### Tuning the minimum direct gap of LaGaO3 (R-3c) by biaxial strain in the (0001) plane

At which biaxial strain in the (0001) plane does the minimum direct gap of LaGaO3 (R-3c) reach 3.18 eV, within 0.04 eV? Calculations with PBE in ABINIT 10.8.3 answer this. The data set covers -1.2, 0, +1.2 and +2.4 % and no other settings.

First run: at +2.4 %, 2.92 eV.
The first result, from an end setting, was too low. Settings on one side are all that is left. We try 0 % next. The result is 3.44 eV.
Drawing a straight line through the last two results puts the target near +1.2 %. The closest setting we can use is +1.2 %. The result is 3.17 eV.
That is within the tolerance. In total the search took three runs.